# A search among crystals of space group Imm2 for a prescribed mean nearest-neighbour distance

The question addressed here is which of 13 crystals of space group Imm2 has a mean nearest-neighbour distance of 2.287 Å, within 0.020 Å. The mean nearest-neighbour distance is calculated with PET-OMAD-S in UPET, one candidate at a time. The known mean atomic masses of the candidates are listed in the table below.

| candidate | mean atomic mass (u) |
|---|---|
| YGaInN3 | 53 |
| LuYGaN3 | 63 |
| AlInBSb3 | 86 |
| Ga3In2Sb2As3 | 91 |
| Si2Ge4Sn3C | 71 |
| MgCd2S3 | 58 |
| In3As2P | 88 |
| CaHfAl2O6 | 37 |
| Hf2NbCN2 | 82 |
| HfTi2MoN2 | 66 |
| Mg2PbTe2Se | 98 |
| Si3Ge2 | 46 |
| Al3Ga2Sb4As | 78 |

Among crystals of space group Imm2, a higher mean atomic mass has mostly gone with a larger mean nearest-neighbour distance in earlier results, and the search makes use of this. The first candidate is Mg2PbTe2Se, whose mean nearest-neighbour distance comes out as 2.751 Å. The result lies above the target. Moving to a lower mean atomic mass, the next candidate is LuYGaN3, at 63 u, and it gives 2.222 Å. A straight line through the last two results puts the target at a mean atomic mass of about 67 u. HfTi2MoN2 comes nearest among those left, at 66 u. It gives 2.044 Å. The result for HfTi2MoN2 moved away from the target, contrary to the rule of thumb, so the mean atomic mass is evidently not the only factor. The search continues. Since the value is too low, a candidate with a higher mean atomic mass follows, namely AlInBSb3 with 86 u. The calculation gives 2.528 Å. A straight line through the last two results puts the target at a mean atomic mass of about 76 u. Of the remaining candidates, Al3Ga2Sb4As comes nearest (78 u), and it gives 2.604 Å. The result for Al3Ga2Sb4As does not follow the rule of thumb, as it moved away from the target. The mean atomic mass is therefore not all that matters, and the search is continued. As the value exceeds the target, the next candidate is chosen with a lower mean atomic mass. This is Si2Ge4Sn3C (71 u), which yields 2.286 Å. This identifies the crystal sought, after six runs.